For MgCdTe2 (P4/mmm) we ask which strain along [001] under uniaxial stress gives a volume per atom of 25.606 Å³ within 0.010 Å³. The answer comes from a series of LDA calculations carried out in Quantum ESPRESSO 7.5. The available settings are -1.5, -1, -0.5 and 0 %, and no others can be used for a run.

The starting run at 0 % comes out at 25.727 Å³. The current value is too high, and since stretching a crystal usually gives it more volume, we choose -1 % for the next run. It yields 25.600 Å³. Since this lies within the tolerance, we stop here.